This search looks for the pressure that brings the bulk modulus of AlN (wurtzite) to 200.9 GPa, to within 2.0 GPa, using PBEsol calculations in Quantum ESPRESSO. The workflow accepts 0, 2, 4 and 8 GPa as settings and no others.

The search starts at 4 GPa, where the result is 217.0 GPa.

The value is above the target, and the direction is not yet known. A second run is made at 2 GPa, giving 209.2 GPa.

From the last two runs, a linear estimate places the target at about −0.1 GPa. At 0 GPa, the nearest setting available, the result is 201.3 GPa.

With this result inside the tolerance, the workflow finishes after three runs.